The aim is to find the biaxial strain in the (001) plane at which the volume per atom of Tl2ICl (Amm2) comes to 35.74 Å³, within 0.07 Å³. Calculations with optB88-vdW in SIESTA are used for this. Runs can be carried out at the following settings only: -2.4, -1.6, -0.8 and 0 %.

The first run, at 0 %, gives 36.68 Å³. As stretching a crystal usually gives it more volume, and the present result is too high, the setting -0.8 % lies on the appropriate side. Its run gives 36.25 Å³. The last two runs, joined by a straight line, point to about -1.75 %. At -1.6 %, the nearest setting available, the result is 35.79 Å³. This value meets the tolerance, and no further runs are needed.

All runs described above are listed below in the order in which they were made.

```
strain (%)  volume per atom (Å³)
0                          36.68
-0.8                       36.25
-1.6                       35.79
```